## Which of the crystals of three elements has the wanted Debye temperature

Out of 12 crystals of three elements, I wanted one whose Debye temperature came to 658.6 K within 20.0 K. I ran PET-MAD-S 1.6 calculations in UPET 0.3.1, one candidate after another.

The mean nearest-neighbour distance of each candidate was already known from earlier calculations:

```
candidate  structure  mean nearest-neighbour distance (Å)
TiZnI6           R-3                                 2.77
BaW2Se6         C2/m                                 2.54
In5Sb3P2         R3m                                 2.66
AlB4N5           R3m                                 1.57
MgPb3Se4        R-3m                                 2.97
BaPtSn         P2_13                                 2.82
Cu4PdSn        F-43m                                 2.57
Si2GeSn5       I-42m                                 2.66
TiPtMo2     P4_2/mmc                                 2.55
TaMoC2        P4/mmm                                 2.20
MgIn2As           Cm                                 2.76
Cd3Os4Si3       C2/m                                 2.52
```

In earlier results for crystals of three elements, the Debye temperature was mostly lower when the mean nearest-neighbour distance was larger, which I used to pick the next candidate.

The first candidate was BaPtSn, and its Debye temperature came out as 154.0 K. The result was below the target, so the next candidate needed a smaller mean nearest-neighbour distance. I chose TaMoC2 (2.20 Å), which gave 486.8 K. Since the value was too low, I went for AlB4N5, with a smaller mean nearest-neighbour distance of 1.57 Å. It came out at 1452.0 K. No untried candidate had a mean nearest-neighbour distance between 1.57 Å and 2.20 Å, which is where the results and the search rule placed the crystal we were after. I closed the search at that point. The closest value came from TaMoC2, at 486.8 K.